**Target phonon-limited hole mobility at 300 K in the strained plane of ZnS (zinc blende): search over biaxial strain in the (111) plane**

For ZnS (zinc blende), the biaxial strain in the (111) plane is to be found at which the phonon-limited hole mobility at 300 K in the strained plane equals 44 cm²/(V s) to within 1 cm²/(V s). The question is answered by calculations with r2SCAN, using VASP 6.6.1. Mobilities combine HSE06 bands (VASP) with GGA electron–phonon couplings (Quantum ESPRESSO). No settings other than -0.5, 0, +0.5 and +1 % were considered in the calculations.

The search is started at +0.5 %, where 32 cm²/(V s) is obtained.

The result lies below the target. To find the direction, a second run is performed at +1 %, which yields 29 cm²/(V s).

The direction of the last step proved wrong, and the setting is changed to -0.5 %, on the other side. This gives 57 cm²/(V s).

The last two runs, joined by a straight line, place the target at about +0.20 %. At 0 %, the nearest setting available, 44 cm²/(V s) is obtained.

The target 44 cm²/(V s) is thereby reached within the tolerance, and no further runs were made.